Which of 8 films with (010) faces has an electron affinity of 3.958 eV, within 0.050 eV? To find out, the electron affinity was calculated for one candidate after another with PBEsol in Quantum ESPRESSO. Values of the band gap from earlier calculations are available for all the candidates and are listed in the table.

| candidate | crystal structure | film | band gap (eV) |
|---|---|---|---|
| YScInN3(010) | Imm2 | 7.0 Å | 1.15 |
| KHS(010) | P2_1/m | 12.2 Å | 3.14 |
| AlGa2N3(010) | Imm2 | 9.5 Å | 2.08 |
| AlIn2P3(010) | Imm2 | 18.2 Å | 1.17 |
| Si5Ge(010) | Imm2 | 5.8 Å, H-capped | 1.38 |
| ZrTiO4(010) | P2/c | 11.0 Å | 2.78 |
| Al2GaInSb2P2(010) | Cm | 10.4 Å | 0.69 |
| Ga3InSbAs3(010) | Cm | 6.3 Å | 0.16 |

For films with (010) faces, earlier results suggest that a larger band gap usually goes with a smaller electron affinity. This trend helped to decide which candidate to try next.

The search started with Si5Ge(010), giving an electron affinity of 3.325 eV. Since the result is too low, I moved to Al2GaInSb2P2(010), whose band gap is smaller at 0.69 eV, and this gives 3.975 eV. As this falls within the tolerance, this crystal is the one sought, and no further crystals were examined.